### Tuning the mean nearest-neighbour distance of In2CuAgPt4 (P4/mmm) by strain along [110] under uniaxial stress

This search looks for the strain along [110] under uniaxial stress at which In2CuAgPt4 (P4/mmm) has a mean nearest-neighbour distance of 2.7462 Å, within 0.0006 Å. Each run uses LDA in VASP. Runs are available only at -4.5, -3, -1.5 and 0 %.

At -4.5 %, the first run gives 2.7218 Å. So far the result is too low. Because stretching a crystal usually moves its atoms apart, the search moved to -3 %. That run gave 2.7356 Å. The last two runs, joined by a straight line, point to about -1.8 %. The next run is at -1.5 %, the nearest setting. It gives 2.7447 Å. The step went the right way. It did not reach the target, so 0 % is next. It gives 2.7462 Å. No further runs are needed. The tolerance is met.